Find the biaxial strain in the (100) plane for which the density of Mg4Te3Se (P-4m2) equals 3.574 g/cm³, within 0.006 g/cm³. The calculations use MACE-MPA-0 and run in MACE. Calculations are available only at -0.75, 0, +0.75 and +1.5 %.

At 0 %, the first calculation gives 3.593 g/cm³. The value so far is too high. We know that stretching a crystal usually lowers its density. So the next setting is +1.5 %, on the side this points to. It gives 3.532 g/cm³. A straight line through the last two runs reaches the target at about +0.47 %. The nearest setting available is +0.75 %. It gives 3.563 g/cm³. No setting meets the tolerance. The target 3.574 g/cm³ falls between the results for 0 % and +0.75 %, which are neighbouring settings. The closer of the two is +0.75 %. It gives 3.563 g/cm³. A linear estimate puts the target at about +0.48 %.